Objective: find the share of As replaced by Sb at which the bulk modulus of AlAs (zinc blende) reaches 66.9 GPa within 1.0 GPa. Each run is a PET-OMAD-S calculation in UPET 0.3.1. Runs are available only at the following settings: 0, 25, 50, 75 and 100 %.

First run: setting 100 %, result 47.5 GPa. First run: boundary setting, value too low. Consequently only one direction is open. The next run, with 50 %, returns 57.6 GPa. From a linear estimate the target lies at about 4 %. At 0 %, the nearest available setting, the value is 67.5 GPa. The tolerance is met. No further runs are made.